# Screening crystals that contain indium for a wanted value of the maximum zone-centre phonon frequency without LO shift

The maximum zone-centre phonon frequency without LO shift is to be calculated with PET-MAD-S 1.6 in UPET, one crystal at a time, until one of 13 crystals that contain indium is found with a value of 168.3 cm⁻¹, within 20.0 cm⁻¹. Before the search starts, the mean nearest-neighbour distance of the candidates is already available from earlier calculations. The values are collected here.

```
candidate        structure  mean nearest-neighbour distance (Å)
AlIn2SbN2             P3m1                                 2.14
In5As4N                R3m                                 2.49
AlGaInAs3             Imm2                                 2.49
In6SbAs3N2            P3m1                                 2.41
GaInP2                 R3m                                 2.41
Ga2In2Sb3As           Pmm2                                 2.63
GaIn2AsP2               Cm                                 2.45
AlIn2B5N8             P3m1                                 1.64
Lu4AlGaIn4N10           Pm                                 2.27
In3SbAsP                Cm                                 2.62
InSb           zinc blende                                 2.83
LiInS2                P3m1                                 2.41
Al4In2As5N            P3m1                                 2.35
```

Earlier results for crystals that contain indium show that those with a larger mean nearest-neighbour distance mostly have a lower maximum zone-centre phonon frequency without LO shift. This guides the choice of the next candidate.

Candidate 1 is GaIn2AsP2, giving 345.0 cm⁻¹. The value is too high, so the search turns to a larger mean nearest-neighbour distance: Ga2In2Sb3As, at 2.63 Å, gives 221.1 cm⁻¹. Because the last result exceeds the target, InSb is taken next for its larger mean nearest-neighbour distance of 2.83 Å. Its result is 175.6 cm⁻¹. This value satisfies the tolerance, and the search among the crystals stops with this one.